At which biaxial strain in the (110) plane does the volume per atom of NaMnBi (P4/nmm) reach 25.72 Å³, within 0.05 Å³? This is answered with r2SCAN calculations in GPAW 26.7.0. The available settings are -1.5, -0.75, 0, +0.75 and +1.5 %. Runs at other values are not possible.

A first calculation at 0 % gives 26.22 Å³. The value so far is too high. Since stretching a crystal usually gives it more volume, the next setting should lie on the side that corrects this, so the next run uses -0.75 %. It gives 25.96 Å³.

Drawing a straight line through the last two points puts the target near -1.44 %. We run at -1.5 %, the closest setting, and get 25.72 Å³. The result falls within the tolerance. No further runs are needed.

For reference, here are the runs described above, listed in the order they were done.

| strain (%) | volume per atom (Å³) |
|---|---|
| 0 | 26.22 |
| -0.75 | 25.96 |
| -1.5 | 25.72 |